Among 11 crystals of space group P-6m2 that contain phosphorus, we look for one with a density of 3.5 g/cm³, within 0.4 g/cm³. Each candidate is calculated in turn, using PBE+D3(BJ) in Quantum ESPRESSO 7.5. We already have the mean atomic mass for all candidates. These values are listed here.

```
candidate	mean atomic mass (u)
Hg6AsP	163.68
Hg6SbP	169.53
AlP5N6	22.16
Sr3BiP	100.56
Al2B2AsPN2	26.19
AlGa3B4P4N4	28.71
Al4B4AsP3N4	23.44
Ca3BiP	72.04
Hg6BiP	180.44
Ba3BiP	130.39
AlPN2	21.49
```

For crystals of space group P-6m2 that contain phosphorus, previous results suggest that the density is mostly higher where the mean atomic mass is higher. The choice is guided by this.

1. We start with Hg6AsP, whose density comes out as 12.2 g/cm³.
2. The result lies above the target. We therefore move to AlGa3B4P4N4, with a lower mean atomic mass of 28.71 u, and obtain 3.3 g/cm³.

Since the result lies within the tolerance, this is the crystal sought and no further candidates need checking.